Question: which share of Co replaced by Rh gives AlCo (CsCl type) a lattice parameter a of 3.984 Å, within 0.010 Å? It is answered by runs with PBEsol in Quantum ESPRESSO. At settings other than 0, 33.3, 66.7 and 100 %, no runs are possible.

Run one is made at 66.7 % and gives 4.137 Å. The result lies above the target. To find the direction, a second run is made at 33.3 %: 4.064 Å.

Further in the same direction, at 0 %, the result is 3.986 Å. Here the result meets the target of 3.984 Å within the tolerance, and the search is finished.